Among 10 crystals that contain beryllium, we look for one with a minimum direct gap of 1.314 eV, within 0.080 eV, calculating each candidate separately with PBE in GPAW. These calculations start from structures that had already been relaxed with PBEsol. For every candidate, the mean atomic mass is known in advance and given below.

\begin{tabular}{lr}
\hline
candidate & mean atomic mass (u) \\
\hline
ZnBeS2 (R3m) & 34.6 \\
ZnBe3SO3 (Pm) & 21.6 \\
Be3Cd4Te6Se (Cm) & 94.4 \\
Be2HgSeS2 (Imm2) & 60.3 \\
BeCd3TeSe3 (P3m1) & 88.8 \\
MgBeCdS3 (P3m1) & 40.3 \\
Be2Cd2Te3Se (C2) & 88.1 \\
BeSO4 (I-4) & 17.5 \\
CaBe2P2 (P-3m1) & 24.0 \\
ZnBe3Se4 (P3m1) & 51.0 \\
\hline
\end{tabular}

Among crystals that contain beryllium, a higher mean atomic mass mostly goes with a smaller minimum direct gap, according to earlier results. The search uses this to choose the next candidate.

First in line is BeSO4, with a calculated value of 7.311 eV. Too high. A higher mean atomic mass should help, so Be3Cd4Te6Se (94.4 u) comes next and yields 1.316 eV. The result is close enough to 1.314 eV, so this crystal is the one the search was looking for.